**Controlling the minimum direct gap of SiCO4 (C222_1) with the pressure: a worked exercise**

Problem: at which pressure does the minimum direct gap of SiCO4 (C222_1) reach 6.59 eV, within 0.03 eV? We answer this with calculations using PBE in GPAW 26.7.0. Runs are possible only at the settings 0, 5, 10 and 15 GPa.

A first calculation at 0 GPa yields 6.31 eV.

A first result below the target at the outermost setting leaves only one direction open. The search therefore turns to 5 GPa and finds 6.59 eV.

The result agrees with the target 6.59 eV within the tolerance. We stop after two runs.